Calculations with rev-vdW-DF2 in CP2K were used to find the pressure giving W4TeSe4S3 (P3m1) a density of 8.718 g/cm³, within 0.020 g/cm³. Runs were possible only at the following settings: 0, 0.5, 1, 1.5 and 2 GPa.

The run at 2 GPa came first and gave 8.961 g/cm³.

The result up to this point was too high, and pressure raises the density. The search therefore went on with 1 GPa, which gave 8.804 g/cm³.

From the last two runs, a linear estimate pointed to about 0.45 GPa. At 0.5 GPa, the nearest setting available, the result was 8.715 g/cm³.

The value lay within the tolerance, which ended the search.